Finding a target Young's modulus among crystals of the Cu3Au type

Which of 14 crystals of the Cu3Au type has a Young's modulus of 122.1 GPa, within 9.0 GPa? I calculated the Young's modulus with PBE in SIESTA 5.4.2, one candidate at a time. The table below lists the formation energy of each candidate, taken from earlier calculations.

| candidate | formation energy (eV/atom) |
|---|---|
| Ir3Si | -0.1752 |
| CdPt3 | -0.1881 |
| HfAg3 | 0.2225 |
| MnZn3 | -0.0754 |
| VZn3 | -0.0863 |
| Zn3Mo | -0.0781 |
| La3In | -0.2871 |
| TiZn3 | -0.2169 |
| Al3Co | -0.2071 |
| Ni3Si | -0.4696 |
| Ti3Ag | 0.0940 |
| HfRh3 | -0.7386 |
| NiAg3 | 0.2159 |
| AgPd3 | -0.0121 |

For crystals of the Cu3Au type, earlier results indicate that a higher formation energy mostly goes with a smaller value of Young's modulus, and I chose the candidates with this in mind.

1. My first calculation was for NiAg3. The result is 79.0 GPa.
2. Since the result is too low, the next candidate has a lower formation energy. I chose Ti3Ag (0.0940 eV/atom), which gives 58.1 GPa.
3. The result for Ti3Ag moved away from the target, against the rule of thumb, so the formation energy is not all that counts. I continue the search. Since the result is too low, the next candidate has a lower formation energy. I chose Zn3Mo (-0.0781 eV/atom), which gives 230.2 GPa.
4. A straight line through the last two results puts the target at a formation energy of about 0.0300 eV/atom. Of the remaining candidates, AgPd3 comes closest (-0.0121 eV/atom), and it gives 115.8 GPa.

I therefore take this crystal as the answer to the search, after four runs in total.